Looking through films that contain carbon to match a required minimum direct gap

This search looked for a crystal among 14 films that contain carbon with a minimum direct gap of 3.66 eV, within 0.10 eV. The minimum direct gap was computed one candidate at a time, with PBE in VASP. For each candidate, the mean nearest-neighbour distance was known from earlier calculations. The values were as follows.

\begin{tabular}{lrrr}
\hline
candidate & crystal structure & film & mean nearest-neighbour distance (Å) \\
\hline
Li2CO3(001) & C2/c & 5.8 Å & 1.49 \\
HfC(0001) & P6\_3/mmc & 9.3 Å & 2.22 \\
Al4C3(11-20) & R-3m & 5.0 Å & 1.96 \\
HfSiC2(11-20) & R3m & 8.3 Å & 1.94 \\
Si2CN4(100) & Aea2 & 11.1 Å & 1.49 \\
BaCO3(11-20) & R3m & 8.1 Å & 1.59 \\
SiSnC2(11-20) & P3m1 & 8.4 Å & 1.96 \\
AlAuC2N4(010) & C2/m & 6.3 Å & 1.41 \\
GePb3C2(11-20) & P3m1 & 4.0 Å & 2.32 \\
MgSnTeC(11-20) & R3m & 5.8 Å & 2.16 \\
MgCO3(110) & Pnma & 9.4 Å & 1.44 \\
MgC2(001) & I4/mmm & 5.6 Å & 1.58 \\
LiC(100) & Immm & 7.3 Å & 1.71 \\
Si3Pb2C5(100) & C2 & 7.5 Å & 1.88 \\
\hline
\end{tabular}

The choice was guided by earlier results for films that contain carbon, in which a larger mean nearest-neighbour distance was mostly found together with a smaller minimum direct gap. The first candidate was MgCO3(110), with a calculated minimum direct gap of 3.82 eV. This was too high, so a crystal with a larger mean nearest-neighbour distance was chosen next: Li2CO3(001), whose mean nearest-neighbour distance was 1.49 Å. It gave 5.07 eV. The result for Li2CO3(001) did not follow the rule of thumb and moved away from the target. Other factors besides the mean nearest-neighbour distance must have played a part, and the search went on. To bring the value down, a candidate with a larger mean nearest-neighbour distance was needed. The choice was LiC(100), at 1.71 Å, and its result was 3.63 eV. This matched the target of 3.66 eV, and the search was stopped.